Determination of the share of Ga replaced by Al that yields a prescribed volume per atom in GaN (P4_2/mnm)

For GaN (P4_2/mnm), the share of Ga replaced by Al giving a volume per atom of 10.878 Å³ within 0.050 Å³ is searched for, using PBEsol as implemented in VASP. The settings considered here are restricted to 0, 25, 50, 75 and 100 %.

At 75 %, a value of 11.141 Å³ is obtained. As the value lies above the target and one run alone does not indicate the trend, 50 % is tried next, giving 11.392 Å³. The change moved the value away from the target. A run on the opposite side, at 100 %, yields 10.891 Å³. The target is thus reached within the tolerance, and the search was completed after three runs.